This search goes through 11 crystals that contain fluorine looking for a band gap of 6.42 eV within 0.30 eV. The band gap of each candidate comes from a separate HSE06@PBE calculation in GPAW. Before these calculations, the crystal structures had been relaxed with r2SCAN.

Each candidate's mean atomic mass is available from the outset and is listed below.

```
candidate	structure	mean atomic mass (u)
RbAlF4	P4/mmm	31
ZnF2	rutile	34
MgGa2N2F2	F-43m	33
BaCdPF	P4/nmm	75
Mg3ZnF8	Immm	24
Rb2KAsCl5F	I4mm	48
PbClF	P4/nmm	87
Ga4As3F3	Cm	56
GaF3	R-3c	32
BaSrCl2F2	Imma	56
NaSrCO3F	P-6m2	27
```

The search draws on a trend seen in earlier results for crystals that contain fluorine: a higher mean atomic mass mostly comes with a smaller band gap.

Our first calculation is for MgGa2N2F2, with a result of 1.37 eV.

Below target. Going to a lower mean atomic mass, we calculate Mg3ZnF8 (24 u) and get 8.15 eV.

From the last two results, a linear estimate gives a mean atomic mass of about 26 u. NaSrCO3F, at 27 u, is the closest remaining candidate, and the calculation gives 5.32 eV.

Summary of the search: the results so far, together with the rule that steered it, place the wanted mean atomic mass between 24 u and 27 u. None of the candidates left untried falls within those bounds, so the search ends with no match. The closest value came from NaSrCO3F, at 5.32 eV.